Finding a suitable band gap among crystals that contain mercury

Among 12 crystals that contain mercury, the aim was to find one with a band gap of 0.880 eV, within 0.100 eV. Each candidate was calculated separately with mBJ in VASP 6.6.1. All crystals had first been relaxed with PBEsol, and these structures were then used for the calculations.

The known mean atomic mass of the candidates is listed in the next table.

| candidate | mean atomic mass (u) |
|---|---|
| HgS (wurtzite) | 116.3 |
| ZrHgCO (P3m1) | 80.0 |
| Mg2Zn3HgO6 (C2) | 45.1 |
| Mg3Zn2HgO6 (C2) | 41.7 |
| Lu4MgHgS8 (F-43m) | 84.4 |
| K2HgSnTe4 (I-42m) | 113.5 |
| MgHgAs2O7 (C2) | 44.2 |
| RbK3Hg2O4 (Amm2) | 66.8 |
| Hg4TeSe3 (P-43m) | 145.9 |
| TiHgO3 (R-3c) | 59.3 |
| MgZn3Hg2Se6 (Cm) | 91.3 |
| Cu2HgSnSe4 (I-42m) | 95.3 |

Earlier results for crystals that contain mercury showed that those with a higher mean atomic mass mostly had a smaller band gap, and this was used to guide the choice of candidates.

1. The search began with HgS. Its band gap came out as 0.739 eV.
2. Because the result was too low, the search turned to a lower mean atomic mass. K2HgSnTe4, with a mean atomic mass of 113.5 u, gave 0.851 eV.

The result was within the tolerance, so this crystal was the one looked for.